Using optB88-vdW in CP2K, we calculate the change in volume per atom of 9 point defects in crystals that contain niobium one at a time until one comes to -3.877 %, within 0.200 %.

For reference, the table below lists the distance to the site's neighbours of every candidate, taken from earlier calculations.

```json
[
  {"candidate": "Nb3Sn", "crystal structure": "Pm-3n", "defect": "16.7% Zr", "mean distance to neighbours (Å)": 3.15},
  {"candidate": "NbSnS4", "crystal structure": "P-3m1", "defect": "Al-doped, cell of 24 atoms", "mean distance to neighbours (Å)": 2.43},
  {"candidate": "TaNbS8", "crystal structure": "P422", "defect": "6.25% Se", "mean distance to neighbours (Å)": 2.35},
  {"candidate": "Nb2AlCu", "crystal structure": "Pmmm", "defect": "25% Zn, +1% biaxial strain in the (001) plane", "mean distance to neighbours (Å)": 2.84},
  {"candidate": "NbSn2Se3S3", "crystal structure": "P3m1", "defect": "Te-doped, cell of 36 atoms", "mean distance to neighbours (Å)": 2.87},
  {"candidate": "NbSnSe2S2", "crystal structure": "P3m1", "defect": "Ta-doped, cell of 24 atoms", "mean distance to neighbours (Å)": 2.58},
  {"candidate": "NbWTe2S2", "crystal structure": "P-6m2", "defect": "In-doped, cell of 24 atoms", "mean distance to neighbours (Å)": 2.67},
  {"candidate": "NbSi2", "crystal structure": "P6_222", "defect": "11.1% Sc", "mean distance to neighbours (Å)": 2.76},
  {"candidate": "NbW2MoS8", "crystal structure": "P-6m2", "defect": "12.5% Sb", "mean distance to neighbours (Å)": 3.04}
]
```

Among point defects in crystals that contain niobium, a larger distance to the site's neighbours has mostly gone together with a larger change in volume per atom in earlier results, and we use this to choose.

The search begins with Nb3Sn with 16.7% Zr, which gives 2.820 %. That is too high, so next we take a crystal with a smaller distance to the site's neighbours: Al-doped NbSnS4, whose distance to the site's neighbours is 2.43 Å. It gives -3.759 %. Since the result lies within the tolerance, this is the crystal sought and no further candidates need checking.